### Dependence of the lattice parameter a of NaCl (rock salt) on pressure

At what pressure does the lattice parameter a of NaCl (rock salt) come to 5.59 Å, within 0.02 Å? Calculations with PBEsol in Quantum ESPRESSO 7.5 answer this. Results are available solely for 0, 2, 4, 6 and 8 GPa.

At 8 GPa the result is 5.25 Å.

With the current value too low, the search moves to 4 GPa, because pressure usually shortens the lattice parameters. This setting gives 5.39 Å.

A linear estimate places the target at about −1.7 GPa. The run at the nearest setting, 0 GPa, yields 5.60 Å.

The result matches the target of 5.59 Å within the tolerance, so the search ends after three runs.